The biaxial strain in the (0001) plane needed for a given in-plane stress of ScZnAlO4 (R3m)

The aim is to find the biaxial strain in the (0001) plane that brings the in-plane stress of ScZnAlO4 (R3m) to 1.840 GPa, to within 0.500 GPa. Each run is a calculation with rigid-ion Morse in LAMMPS 22 Jul 2025. Calculations are available only at -1.5, -0.75, +0.75 and +1.5 %.

The search begins at -1.5 %, which gives -4.867 GPa. So far the value is too low. It is known that more stretching needs more tensile stress, and this points to -0.75 % as the next setting. The calculation there gives -2.346 GPa. Drawing a straight line through the last two results puts the target near +0.50 %. The run is made at +0.75 %, the nearest available setting, and gives 2.172 GPa. Since the value is now within the tolerance, no further runs are needed. The search took three runs in all.

The following table gives every run mentioned above, listed in the order they were made.

```
strain (%)  in-plane stress (GPa)
-1.5                       -4.867
-0.75                      -2.346
0.75                        2.172
```